Which of the crystals of space group C2/m has the volume per atom we need

Here is the search for a volume per atom of 10.9 Å³, within 0.2 Å³, among 10 crystals of space group C2/m. The volume per atom was calculated for one candidate at a time, with CHGNet 0.3.0 in the chgnet package. We already have the mean atomic mass for all of them, as listed here.

| candidate | mean atomic mass (u) |
|---|---|
| Cd2As2O7 | 44 |
| FeNi | 57 |
| Sn6SeS5 | 79 |
| HfSi3O8 | 33 |
| TaV3O8 | 38 |
| FeCo3Si2 | 48 |
| TiSi3O8 | 22 |
| Mg5ZnO6 | 24 |
| MnFe6 | 56 |
| ZrSi3O8 | 25 |

Within crystals of space group C2/m, earlier results point to a larger volume per atom for those with a higher mean atomic mass in most cases, so I used that as a guide.

The first candidate was Sn6SeS5, with a volume per atom of 25.5 Å³. Too high, so I moved to a crystal with a lower mean atomic mass, namely ZrSi3O8 (25 u), which gave 9.2 Å³. A linear estimate based on the last two runs points to a mean atomic mass of about 31 u, so I took HfSi3O8, whose mean atomic mass of 33 u is the nearest remaining. It gave 9.1 Å³. With HfSi3O8 the search went backwards, despite the rule of thumb, so the mean atomic mass evidently isn't everything. With the result too low, I turned to TaV3O8, which has a higher mean atomic mass (38 u), and obtained 10.9 Å³. This crystal fits the target, so no further candidates needed checking.